Which of 10 films with (110) faces has a surface energy of 0.85 J/m², within 0.08 J/m²? We calculate the surface energy for one candidate at a time, with PBEsol in VASP. For each candidate, earlier calculations provide the mean nearest-neighbour distance. We list these values below.

| candidate | crystal structure | film | mean nearest-neighbour distance (Å) |
|---|---|---|---|
| LaNiBi(110) | half-Heusler | 4.7 Å | 2.5135 |
| FeNi2(110) | Pmmm | 6.0 Å | 2.4276 |
| BN(110) | zinc blende | 3.8 Å | 1.4828 |
| ZrTaC2(110) | P4/mmm | 4.6 Å | 2.1938 |
| LiBi(110) | P4/mmm | 4.7 Å | 2.9204 |
| ScZrGa2(110) | Pmmm | 9.6 Å | 2.8414 |
| CdS(110) | zinc blende | 8.2 Å | 2.4715 |
| CdPtPb(110) | half-Heusler | 11.5 Å | 2.7776 |
| ScS(110) | rock salt | 14.6 Å | 2.5379 |
| MgCdS2(110) | P4/mmm | 8.0 Å | 2.6002 |

Among films with (110) faces, a larger mean nearest-neighbour distance mostly goes with a lower surface energy, as earlier results show. This guides our next pick.

1. Candidate one is LiBi(110). The calculation gives 0.46 J/m².
2. The value falls short. We choose CdPtPb(110), whose mean nearest-neighbour distance of 2.7776 Å is smaller. The calculation yields 0.83 J/m².

This crystal fits the target of 0.85 J/m². We end the search here.